## Which of the crystals that contain zinc has the wanted volume per atom

The question is which of 13 crystals that contain zinc has a volume per atom of 11.688 Å³, within 0.700 Å³. The volume per atom is calculated for one candidate at a time, with PBEsol in the unnamed plane-wave code.

The following table gives one known value per candidate, the mean atomic mass.

```
candidate    structure  mean atomic mass (u)
Zn3TeSeS          Imm2                 72.46
HfZnO3             R-3                 58.37
Mg2Zn2Te3Se        R3m                 80.14
CdZnS2            P3m1                 60.48
Zn2Cd2HgS5         R3m                 71.65
Zn5Te4Se           R3m                 91.63
Mg3ZnSe2S2          C2                 45.04
ZnGeSb2          I-42d                 95.38
MgZn2C3N6         C2/m                 22.93
Zn3GaInO6          R3m                 43.33
ZnCdAs4           F222                 79.58
Zn6Te3SeS2        P31m                 76.51
ZnHgS2            P3m1                 82.52
```

Among crystals that contain zinc, a higher mean atomic mass mostly goes with a larger volume per atom. Earlier results show this. We use it to choose the next candidate.

1. Zn2Cd2HgS5 is the first candidate. It gives a volume per atom of 22.543 Å³.
2. This result is too high. A crystal with a lower mean atomic mass is tried next. That is Zn3GaInO6, with a mean atomic mass of 43.33 u. It gives 11.749 Å³.

The result lies within the tolerance. So this is the crystal sought.